**Which share of Pb replaced by Sn gives PbO (P4/nmm) the volume per atom we want?**

The task is to find the share of Pb replaced by Sn at which PbO (P4/nmm) has a volume per atom of 18.749 Å³, within 0.100 Å³, using PBE+D3(BJ) calculations in the unnamed code. Not every setting is open to calculation. Runs can be carried out at 0, 25, 50, 75 and 100 % only.

Starting at 100 %, the calculation gives 17.518 Å³. With the first run at a limit of the range and its value too low, the remaining candidates all lie on one side. Trying 50 % next gives 18.700 Å³. That is within the tolerance, so the search ends after two runs.